# Finding the pressure that gives ZnGeSn2O4 (Cm) the wanted volume per atom

Goal: the pressure that brings the volume per atom of ZnGeSn2O4 (Cm) to 14.174 Å³, within 0.090 Å³. Each run is a calculation with rev-vdW-DF2 in VASP 6.6.1. For reference, the settings that can be run are 0, 2, 4 and 8 GPa. Values in between cannot be computed directly.

First run: at 0 GPa, the value is 15.205 Å³.

So far the result is too high. It is known that pressure lowers the volume per atom. That points to 4 GPa as the next setting, and it gives 14.154 Å³. This meets the target of 14.174 Å³ within the tolerance, which ends the search.